We searched for the biaxial strain in the (001) plane that brings the effective electron mass of GeS2 (Ibam) to 0.581 mₑ within 0.006 mₑ, calculating each setting with r2SCAN+D3(BJ) in VASP. The available runs are restricted to -2.4, -1.2, 0, +1.2 and +2.4 %, and intermediate settings were not computed.

We started at -1.2 %, which gives 0.609 mₑ.

Since the value is too high and one run cannot tell which way to go, we checked -2.4 % as well and found 0.582 mₑ. This lies within the tolerance around the target of 0.581 mₑ, so the search ends after two runs.